Runs with PBEsol in ABINIT are used to find the biaxial strain in the (110) plane at which Si (diamond) has a mean nearest-neighbour distance of 2.359 Å, to within 0.001 Å. Calculations are available only at the following settings: 0, +1.2, +2.4 and +3.6 %.

A first calculation at +3.6 % gives 2.375 Å. As the result to date is too high, and because stretching a crystal usually moves its atoms apart, the search moves to +2.4 %. This gives 2.367 Å. Drawing a straight line through the last two results gives about +1.2 % for the target. The run is made at +1.2 %, the nearest available setting, and yields 2.359 Å. This is within the tolerance, and the search ends after three runs.